### Screening crystals that contain gallium for minimum direct gap

Calculations with PBE0 in VASP, carried out for one candidate at a time, are used to find which of 15 crystals that contain gallium has a minimum direct gap of 2.33 eV within 0.10 eV. The calculations start from structures that had already been relaxed with r2SCAN. The following table gives the known mean atomic mass of every candidate.

| candidate | structure | mean atomic mass (u) |
|---|---|---|
| GaCuW2O8 | P2 | 52 |
| AlGa3InSb5 | R3m | 96 |
| GaInTeS2 | Imm2 | 75 |
| Li2GaInS4 | I-42m | 41 |
| ScGa2In3N6 | C2/m | 51 |
| GaInAu2S4 | I-42m | 88 |
| Ga2Te3 | Imm2 | 104 |
| AlGaSbAs | Cm | 73 |
| AlGaBiAs | I2_12_12_1 | 95 |
| ScAlGaInAs4 | Pm | 70 |
| GaAsS4 | I-4 | 45 |
| GaIn5P6 | P-4m2 | 69 |
| Sc2GaN3 | I4/mmm | 34 |
| Al2GaIn5Se8 | C2 | 83 |
| GaBiTeS2 | Imm2 | 94 |

The choice of candidates rests on a trend seen in earlier results for crystals that contain gallium, where a higher mean atomic mass mostly comes with a smaller minimum direct gap.

GaAsS4 is taken first and gives 4.03 eV. A result above the target calls for a crystal with a higher mean atomic mass. The next candidate, Al2GaIn5Se8 (83 u), gives 1.40 eV. The last two results, taken on a straight line, point to a mean atomic mass of about 70 u. The closest remaining crystal, ScAlGaInAs4 with 70 u, gives 2.03 eV. Following a straight line through the two most recent results leads to a mean atomic mass near 64 u. The next candidate is therefore GaIn5P6, at 69 u, giving 2.22 eV. A result below the target calls for a crystal with a lower mean atomic mass. The next candidate, GaCuW2O8 (52 u), gives 2.26 eV. This crystal is therefore the one sought, and the search ends.